Here the task is to find, among 9 crystals that contain sulfur, a crystal with an extinction coefficient at 589 nm of 0.64, within 0.03. The extinction coefficient at 589 nm is calculated in VASP 6.6.1 with TASK, candidate by candidate. All structures used here had first been relaxed with r2SCAN.

The band gap of every candidate is known from previous calculations and is collected in the following table.

| candidate | band gap (eV) |
|---|---|
| Zn3Hg2TeS4 (R3m) | 0.000 |
| CuSiAsS (R3m) | 0.737 |
| Mg2Zn3TeS4 (R3m) | 1.657 |
| Ga2S3 (Cc) | 3.240 |
| CuSiBiS (R3m) | 0.734 |
| LaSO (Cmce) | 2.291 |
| Cu2HgGeS4 (I-42m) | 0.681 |
| ZnCu2GeS4 (I-4) | 1.435 |
| In2S3 (Cc) | 3.023 |

For crystals that contain sulfur, previous results indicate that the extinction coefficient at 589 nm is mostly lower where the band gap is larger. The search uses this to select candidates.

Mg2Zn3TeS4 is taken first, with a result of 0.00. Too low a result calls for a smaller band gap. The choice falls on Cu2HgGeS4, whose band gap is 0.681 eV, and it gives 0.75. By a linear estimate, a band gap of about 0.824 eV should meet the target. Among the remaining crystals, CuSiAsS lies nearest with 0.737 eV. Its result is 0.39. The result is too low. The next candidate therefore has a smaller band gap: CuSiBiS, at 0.734 eV, which gives 0.63. With this result the search is complete after four runs, and this crystal is the one sought.